Screening crystals that contain gallium by minimum direct gap

Among 9 crystals that contain gallium, we seek one with a minimum direct gap of 0.8 eV within 0.1 eV. The calculations use LDA as implemented in VASP, one candidate at a time. For each candidate, the formation energy is known from previous calculations. These values are shown below.

\begin{tabular}{lr}
\hline
candidate & formation energy (eV/atom) \\
\hline
GaAlN2 (P-4m2) & -1.26 \\
GaIn6P7 (R3) & -0.24 \\
Al2GaN3 (P6\_3mc) & -1.43 \\
ZnGa2Se2S2 (Cmm2) & -0.71 \\
Al3GaB2N6 (P3m1) & -1.22 \\
Ga3In2As3P2 (R3m) & -0.27 \\
LuYGaN3 (P3m1) & -1.52 \\
ScAl2GaN4 (R-3m) & -1.43 \\
GaSe (R3m) & -0.54 \\
\hline
\end{tabular}

In earlier results for crystals that contain gallium, a higher formation energy usually accompanies a smaller minimum direct gap. Candidates are chosen with this in mind.

The search begins with Ga3In2As3P2. Its minimum direct gap is 0.4 eV. The value lies below the target, so we move to a lower formation energy. GaSe has −0.54 eV/atom and gives 0.8 eV. With this result inside the tolerance, the search identifies this crystal and stops.